The target is a mean nearest-neighbour distance of 2.2668 Å for Pt4B (R-3m), to within 0.0002 Å. Runs with MACE-MPA-0 in MACE 0.3.16 at different values of the thickness of a film with (0001) faces are used to locate it. Only the settings 5.3, 10.5, 15.8 and 21 Å were available for the runs.

At 21 Å, the starting point, the result is 2.2662 Å.

With the first run at the extreme setting and its value too low, there is no room to move outward. The search proceeds with 15.8 Å and obtains 2.2667 Å. This lies within the tolerance, which completes the search.